Calculations with WC, run in Quantum ESPRESSO, are made one candidate at a time to find which of 8 crystals of the CsCl type reaches a maximum atomic spin moment of 2.766 μB, within 0.060 μB. The table lists the density of states near the Fermi level of each candidate, taken from earlier calculations.

| candidate | DOS within 0.2 eV of the Fermi level (states/eV per atom) |
|---|---|
| MnAu | 0.598 |
| FeCo | 0.684 |
| FeRh | 0.947 |
| MnZn | 0.515 |
| MnAl | 1.032 |
| CoPt | 1.653 |
| MnNi | 0.759 |
| AlFe | 1.062 |

Within crystals of the CsCl type, those with a higher density of states near the Fermi level have mostly shown a smaller maximum atomic spin moment in earlier results, and this guides the search.

1. We start with CoPt, which gives 1.996 μB.
2. This is too low, so a crystal with a lower density of states near the Fermi level is tried next: AlFe, whose density of states near the Fermi level is 1.062 states/eV per atom. It gives 0.726 μB.
3. The rule of thumb did not hold for AlFe, whose result lies further from the target. The density of states near the Fermi level alone does not decide the outcome, and the search continues. To bring the value up, the search moves to a lower density of states near the Fermi level. With 0.515 states/eV per atom, MnZn is chosen, and it gives 2.767 μB.

That matches the target of 2.766 μB, so this is the crystal that was sought.